The goal is the pressure that brings the minimum direct gap of AlInAs2 (R3m) to 2.003 eV, with a tolerance of 0.030 eV. The runs use G0W0@PBE in VASP 6.6.1. All calculations use structures relaxed beforehand with PBEsol. The available runs cover 0, 2, 4 and 8 GPa and no other settings.

We start at 2 GPa and obtain 1.529 eV. Too low, and with only one run the right direction is unclear, so we probe 8 GPa, which returns 2.010 eV. After two runs, the setting 8 GPa gives 2.010 eV and so meets the target.